Task: find which of 9 crystals that contain gallium has an effective hole mass of 0.11 mₑ, within 0.01 mₑ. The effective hole mass is calculated for one candidate at a time with PBEsol in VASP 6.6.1. The table lists the band gap for each candidate, taken from earlier calculations.

\begin{tabular}{lrr}
\hline
candidate & structure & band gap (eV) \\
\hline
ScGaN2 & I4\_1/amd & 1.451 \\
AlGa2In3P6 & Cm & 0.944 \\
Ga4AsP3 & Cm & 1.327 \\
Y2Al4GaInN8 & C2/m & 0.818 \\
Al6GaInAs8 & P1 & 1.203 \\
Al4GaInAs6 & C222 & 1.143 \\
YAl2GaN4 & C2/m & 1.777 \\
Ga3AlAs4 & P-43m & 0.745 \\
Ga5BN6 & R3 & 2.363 \\
\hline
\end{tabular}

Among crystals that contain gallium, earlier results show that a larger band gap mostly goes with a larger effective hole mass. This guides the choice of candidates. Starting with AlGa2In3P6, the result is 0.20 mₑ. This is too high, so the next candidate has a smaller band gap: Ga3AlAs4, with 0.745 eV. It gives 0.11 mₑ. The search stops here, since this crystal matches 0.11 mₑ.